Searching crystals of space group P2/m for a target volume per atom

This record asks which of 13 crystals of space group P2/m has a volume per atom of 18.683 Å³, to within 0.700 Å³. The volume per atom is calculated for one candidate at a time with PBE in VASP 6.6.1.

The mean atomic mass of each candidate is already known and is listed below.

| candidate | mean atomic mass (u) |
|---|---|
| SnPb5Se6 | 136 |
| VRe2As6 | 97 |
| Si5Sn | 43 |
| Al5In | 42 |
| Zr2HfN2 | 78 |
| GaInTe2 | 110 |
| GaInTeSe | 98 |
| Al3Co2CuRu2 | 58 |
| Li2VAlO4 | 19 |
| ZnSnPb6Te8 | 153 |
| Cu2AgIr | 107 |
| Ti4Si3Ge | 44 |
| Sc4FeCo3Rh4 | 69 |

The choice was guided by earlier results for crystals of space group P2/m: where the mean atomic mass is higher, the volume per atom is mostly larger as well.

Starting with Si5Sn, the calculated volume per atom is 22.580 Å³. As the result exceeds the target, the next candidate has a lower mean atomic mass. Li2VAlO4 (19 u) yields 8.716 Å³. Taking the last two results as points on a straight line places the target at a mean atomic mass near 36 u. With 42 u, Al5In is the nearest remaining candidate. It gives 18.360 Å³. The search ends with this crystal, whose result is within the tolerance.